## Adjusting the maximum zone-centre phonon frequency without LO shift of CaTiO3 (cubic perovskite) by pressure

This section follows a search for the pressure at which the maximum zone-centre phonon frequency without LO shift of CaTiO3 (cubic perovskite) equals 596 cm⁻¹ within 2 cm⁻¹, using PET-OMAD-S in UPET 0.3.1. The calculations can only be run at the following settings: 0, 1.5, 3 and 6 GPa.

The first run, at 0 GPa, gives 574 cm⁻¹. Since the first run, made at the end of the range, gave a value that was too low, every setting that could raise it lies on the same side. We take 3 GPa next and find 596 cm⁻¹. This agrees with the target within the tolerance, which concludes the search.